Finding a crystal with a chosen substitution energy among germanium-doped crystals

Among 9 germanium-doped crystals, I want one whose substitution energy is 2.2 eV, within 0.1 eV. I run PBE in CP2K 2026.2, one candidate after another. Each candidate's change in volume per atom, taken from earlier calculations, is shown below.

```
candidate  crystal structure                                                                defect  change in volume (%)
AlInCdO4                 R3m                                            Ge-doped, cell of 28 atoms                 1.953
CoCuSi4                 R-3m  Ge-doped, +4.5% biaxial strain in the (0001) plane, cell of 24 atoms                 0.604
Si5Sn                   Fmm2                                            Ge-doped, cell of 36 atoms                 0.432
Al3SbAs2               I-4m2                                            Ge-doped, cell of 30 atoms                -1.418
Al2PN                   P3m1                                            Ge-doped, cell of 36 atoms                 1.846
GaInAs2                P-4m2                                            Ge-doped, cell of 32 atoms                -0.415
Na3AsS4                I-43m                                            Ge-doped, cell of 32 atoms                -0.611
Cu3SbSe4               I-42m                                            Ge-doped, cell of 32 atoms                -1.866
In5As2P3                 R3m                                            Ge-doped, cell of 30 atoms                -0.054
```

Among germanium-doped crystals, a larger change in volume per atom has mostly gone with a higher substitution energy in earlier results. This guides my choice. I start with Ge-doped In5As2P3. Its substitution energy comes out at 1.3 eV. That is below the target. Next is Ge-doped CoCuSi4, with a larger change in volume per atom of 0.604 %. Result: 0.4 eV. Ge-doped CoCuSi4 went the wrong way, contrary to the rule of thumb. The change in volume per atom does not decide everything. The search goes on. Since we are below the target, we move to a larger change in volume per atom. Ge-doped AlInCdO4, at 1.953 %, gives 4.0 eV. The result is above the target, so the next pick has a smaller change in volume per atom. That is Ge-doped Al2PN, with 1.846 %, and it gives 2.2 eV. This is the crystal I was looking for.